Which of 10 crystals of two elements has an elastic constant C11 of 85.70 GPa, to within 1.00 GPa, is determined by calculating one candidate after another with r2SCAN+D4 in the unnamed code.

Values of volume per atom from earlier calculations are given below for all candidates.

| candidate | structure | volume per atom (Å³) |
|---|---|---|
| CdSe | P4/nmm | 25.06 |
| LiH | rock salt | 7.92 |
| CdTe | zinc blende | 34.79 |
| CuBr | zinc blende | 22.27 |
| BAs | zinc blende | 13.54 |
| AgBr | zinc blende | 29.95 |
| CdSe | zinc blende | 28.51 |
| CdS | zinc blende | 25.10 |
| NaH | rock salt | 13.66 |
| ZnSe | P4/nmm | 22.57 |

The choice of the next candidate was guided by earlier results for crystals of two elements, according to which the elastic constant C11 mostly falls as the volume per atom rises.

1. The first candidate is CdSe (zinc blende), for which an elastic constant C11 of 64.23 GPa is obtained.
2. With the result below the target, CdS is selected next for its smaller volume per atom of 25.10 Å³. This yields 74.18 GPa.
3. From a linear estimate, a volume per atom of about 21.15 Å³ is expected to give the target. The calculation is therefore performed for CuBr (22.27 Å³), the closest remaining candidate, giving 60.02 GPa.
4. The result for CuBr moved away from the target, contrary to the rule of thumb, so the volume per atom alone does not determine the outcome. The search is continued. A crystal with a smaller volume per atom is required because the result lies below the target. NaH, with a volume per atom of 13.66 Å³, is calculated next and gives 50.14 GPa.
5. For NaH, the deviation from the target increased rather than decreased, indicating that the volume per atom does not fully account for the result. The search proceeds nonetheless. As the value falls short of the target, a candidate with a smaller volume per atom is chosen, namely LiH (7.92 Å³), which yields 85.08 GPa.

This is within the tolerance of the target, 85.70 GPa, and this crystal is therefore identified as the one sought. The search ended after five runs.